The target is a formation energy of -0.64 eV/atom, with a tolerance of 0.07 eV/atom. We compute candidates from 14 crystals that contain cadmium one after the other, using r2SCAN in VASP. For each candidate, the mean nearest-neighbour distance is known from earlier calculations. The table lists these values.

| candidate | mean nearest-neighbour distance (Å) |
|---|---|
| CdS (P6_3mc) | 2.547 |
| CdCu2SnSe2S2 (C2) | 2.382 |
| CdGeTeS (R3m) | 2.688 |
| Cd3Pd (Cu3Au type) | 2.974 |
| Cd2SeS (P-6m2) | 2.788 |
| Mg2Cd3TeS4 (I-4m2) | 2.529 |
| Cd2SiO4 (I4/mmm) | 1.933 |
| Zn2Cd3Te5 (Imm2) | 2.717 |
| NaCdBO3 (C2/c) | 1.723 |
| MgCd2O3 (Cm) | 2.062 |
| Cd3P2 (P-3m1) | 2.682 |
| Li2CdSnS4 (I-42m) | 2.429 |
| LiCdSb (P6_3mc) | 2.877 |
| La2CdS4 (spinel) | 2.697 |

Earlier results for crystals that contain cadmium show that those with a larger mean nearest-neighbour distance mostly have a higher formation energy. This guides the choice of the next candidate. The first candidate is La2CdS4, and its formation energy comes out as -1.93 eV/atom. This is too low, so we take a crystal with a larger mean nearest-neighbour distance next: Cd3Pd, whose mean nearest-neighbour distance is 2.974 Å. It gives -0.23 eV/atom. Drawing a straight line through the last two results, we expect the target at a mean nearest-neighbour distance of about 2.907 Å. The nearest candidate left is LiCdSb (2.877 Å), which yields -0.44 eV/atom. A straight line through the last two results puts the target at a mean nearest-neighbour distance of about 2.785 Å. Among the remaining candidates Cd2SeS comes nearest (2.788 Å), and it gives -0.63 eV/atom. With its value inside the tolerance around the target of -0.64 eV/atom, this crystal completes the search after four runs.